Finding the pressure that gives AlHgO2 (R-3m) a desired volume per atom

At which pressure does the volume per atom of AlHgO2 (R-3m) come to 11.573 Å³, within a tolerance of 0.030 Å³? To answer this, a series of PBEsol calculations was run in Quantum ESPRESSO 7.5. Calculations are available only at 0, 2, 4 and 8 GPa, so the answer can be given only in terms of these settings.

The search begins at 4 GPa, where the calculation yields 11.244 Å³.

The value obtained so far is too low, and since pressure lowers the volume per atom, the next run was placed at 2 GPa, which gave 11.397 Å³.

The last two runs, joined by a straight line, suggest that the target lies at about -0.3 GPa. The next run therefore uses 0 GPa, the nearest setting available, and gives 11.565 Å³.

The target is met at 0 GPa, where the value comes to 11.565 Å³, and three runs were needed in all.